Among 12 crystals of two elements, one with an elastic constant C11 of 108.9 GPa is sought, within 9.0 GPa. The candidates are calculated one by one with vdW-DF-cx in SIESTA.

Each candidate has a known volume per atom from previous calculations. The table shows these values.

| candidate | structure | volume per atom (Å³) |
|---|---|---|
| YI | P-3m1 | 34.2 |
| InAs | zinc blende | 29.1 |
| GeSn | zinc blende | 29.6 |
| LuS | rock salt | 19.0 |
| MgS | P6_3mc | 23.4 |
| SnSe2 | CdI2 type | 25.8 |
| PtSe2 | CdI2 type | 20.8 |
| TaGe | zinc blende | 24.3 |
| Sn3N4 | Fd-3m | 13.8 |
| VFe | CsCl type | 11.5 |
| ZrS2 | CdI2 type | 21.8 |
| CuIr | WC type | 13.2 |

Among crystals of two elements, a larger volume per atom usually goes with a lower elastic constant C11. The search uses this to pick the next candidate.

The search starts with Sn3N4. The result is 228.4 GPa.

The value is too high. The next crystal, PtSe2, has a larger volume per atom of 20.8 Å³. The result is 170.1 GPa.

The linear estimate for the volume per atom is about 28.1 Å³. Of the remaining crystals, InAs is closest, at 29.1 Å³. The value is 75.9 GPa.

A linear estimate from the last two results points to a volume per atom near 26.2 Å³. The closest remaining candidate is SnSe2 (25.8 Å³). Its result is 99.9 GPa.

This crystal meets the target. No further candidates were checked.